I searched for the thickness of a film with (10-10) faces at which the mean nearest-neighbour distance of Ta2N (P-31m) is 2.0922 Å, give or take 0.0040 Å, using PBEsol in the unnamed plane-wave code. Only 4.6, 9.1, 13.7 and 18.2 Å are available as settings for these runs.

I started at 4.6 Å, which gave 2.0362 Å.

After the first result came back too low at an end of the range, the search could only go one way. 9.1 Å was next in line and returned 2.0909 Å. This lands close enough to the target of 2.0922 Å, and the search ended after two runs.